The question is which biaxial strain in the plane normal to [001] brings the width of the top valence band of ZnSiP2 (chalcopyrite) to 1.40 eV, within 0.01 eV. Runs with PBEsol in the unnamed code are used to find it. Each calculation must use one of the settings -0.9, -0.63, 0, +0.58, +1.13, +3.25 and +3.72 %. Settings outside this list are not available.

A first calculation is made at 0 %. It yields 1.30 eV. The first value falls below the target. A second run at +0.58 % is needed to find the direction, and it gives 1.32 eV. A linear estimate from the last two results points to about +2.90 %. The run at +3.25 %, the closest available setting, gives 1.38 eV. A straight line through the last two runs reaches the target at about +4.14 %. The nearest available setting is +3.72 %, which gives 1.40 eV. This value is within the tolerance. The search ends after four runs.